For CdGeO3 (R-3c), the biaxial strain in the (0001) plane is adjusted until the calculated in-plane stress lies within 0.90 GPa of 7.86 GPa. All runs use PBEsol in VASP. Only the settings -2, -1, +1 and +2 % can be computed.

At +1 % the calculation yields 4.26 GPa. The current result is too low, and more stretching needs more tensile stress. The search therefore moves to +2 %. Result: 8.18 GPa. With this result the target of 7.86 GPa is reached within the tolerance, and the search stops. Exact 7.86 GPa: about +1.92 %, by interpolation between runs.